Objective: identify which of 9 films that contain tin has an ionisation energy of 7.03 eV, within 0.10 eV. The ionisation energy is calculated with RPBE in GPAW 26.7.0, one candidate at a time. Structural relaxation was done separately, with PBEsol, prior to these calculations.

Band gap for each candidate, from earlier calculations:

| candidate | crystal structure | film | band gap (eV) |
|---|---|---|---|
| Si2GeSn(11-20) | P3m1 | 8.1 Å, H-capped | 1.428 |
| SnGeSiC(11-20) | P3m1 | 3.7 Å | 0.791 |
| Sn2SeS(100) | Pmn2_1 | 4.1 Å | 0.928 |
| Sn2PbTe2Se(11-20) | P3m1 | 6.6 Å | 0.373 |
| GeSnO4(001) | P2_1/c | 4.9 Å | 1.048 |
| Si2Sn(100) | I4_1/amd | 8.2 Å, H-capped | 0.819 |
| SnSiO4(100) | I-4 | 10.5 Å | 2.715 |
| SnO2(0001) | P3_121 | 10.4 Å | 1.863 |
| Si3Sn(010) | Fmm2 | 4.8 Å, H-capped | 1.254 |

Earlier results for films that contain tin show that a larger band gap mostly goes with a higher ionisation energy. This guides the choice among films that contain tin.

The first candidate is Sn2PbTe2Se(11-20), with an ionisation energy of 4.26 eV.

The result is below the target, so the next candidate has a larger band gap: Si2GeSn(11-20), at 1.428 eV. It gives 4.69 eV.

To raise the value, a crystal with a larger band gap is taken: SnSiO4(100), at 2.715 eV. Its result is 7.82 eV.

The result is above the target, so the next candidate has a smaller band gap: SnO2(0001), at 1.863 eV. It gives 6.97 eV.

This is the crystal sought, and the search ends.